### Tuning the lattice parameter a of Hf2Ag (I4/mmm) by share of Hf replaced by Sc

At what share of Hf replaced by Sc is the lattice parameter a of Hf2Ag (I4/mmm) equal to 3.2150 Å, within 0.0007 Å? PET-OMat-S calculations in UPET give the answer. The search is limited to 0, 5.56, 10 and 25 %, as runs at other settings are not possible.

The first run, at 25 %, gives 3.2022 Å. Starting at the extreme setting left a value that is too low. Every remaining setting lies on one side. The next run uses 5.56 % and gives 3.2133 Å. A straight line through the last two runs reaches the target at about 2.6 %. The nearest available setting is 0 %, which gives 3.2154 Å. This meets the target of 3.2150 Å within the tolerance, and the search ends after three runs.